For SnO2 (I4_1/amd), the biaxial strain in the (001) plane giving a mean nearest-neighbour distance of 2.00 Å, to within 0.01 Å, was sought through a series of calculations with rigid-ion Morse in LAMMPS. Calculations could be carried out only at -1.2, 0, +1.2 and +2.4 %.

The search began at 0 %, where the calculation gave 2.03 Å.

The result up to this point was too high. Because stretching a crystal usually moves its atoms apart, the setting was changed to −1.2 %. This gave 2.01 Å. With this value inside the tolerance, the search was complete after two runs.